### How to pick, from crystals of space group Fmm2, a crystal with a given minimum direct gap

Suppose we need a crystal with a minimum direct gap of 1.3 eV, within 0.1 eV, and we have 12 crystals of space group Fmm2 to choose from. The minimum direct gap is calculated with PBEsol in VASP, one candidate at a time.

We can draw on earlier calculations here, since they give the mean nearest-neighbour distance of every candidate. The table that follows summarizes them.

\begin{tabular}{lr}
\hline
candidate & mean nearest-neighbour distance (Å) \\
\hline
Sc2Ag2TeSe3 & 2.5983 \\
Rb2Ti2Cu2PN3 & 2.1929 \\
Mg2Cd2Te3Se & 2.6786 \\
Ba3Ti2O7 & 2.1319 \\
Cs2In2Br3Cl3 & 2.8844 \\
ZrSi3O8 & 1.6446 \\
Al2Ga2AsP3 & 2.3727 \\
Ag3SBr & 2.5110 \\
Al2Ga2Sb3As & 2.5440 \\
MgZnO2 & 1.9705 \\
Cs2Zr2Au2PN3 & 2.2526 \\
Hf3SnO8 & 2.0305 \\
\hline
\end{tabular}

For crystals of space group Fmm2, earlier results suggest that a larger mean nearest-neighbour distance usually goes together with a smaller minimum direct gap. This gives us a useful hint about which candidate to try next.

To get started, we calculate Hf3SnO8 and obtain 3.8 eV.

This is too high, so we next try a crystal with a larger mean nearest-neighbour distance: Sc2Ag2TeSe3, whose mean nearest-neighbour distance is 2.5983 Å. It gives 1.2 eV.

That is close enough to 1.3 eV, which makes this crystal the one we wanted. We needed two runs to find it.